### Screening crystals that contain cadmium for a target Young's modulus

Among 9 crystals that contain cadmium, one with a Young's modulus of 70.76 GPa to within 1.00 GPa is sought. Candidates are calculated one after another, using optB88-vdW in SIESTA. The candidates and their volume per atom, known from earlier calculations, are as follows.

```
candidate    structure  volume per atom (Å³)
CdF2          fluorite                13.566
CdTe       zinc blende                36.126
CdCl2             R-3m                25.064
CaCdPF          P4/nmm                18.603
Cd3HgSeS3         P3m1                27.178
CdPSe3             R-3                24.886
CdPbPF          P4/nmm                20.759
CdS           wurtzite                26.021
CdO        zinc blende                16.817
```

The selection relies on a trend seen in earlier results for crystals that contain cadmium: a larger volume per atom mostly accompanies a lower Young's modulus. CdPSe3 is calculated first. Its Young's modulus is 41.96 GPa. This is below the target, so a crystal with a smaller volume per atom is taken next: CdF2, with a volume per atom of 13.566 Å³. It gives 70.59 GPa. With this result the target of 70.76 GPa is met within the tolerance, and the search among the crystals ends here.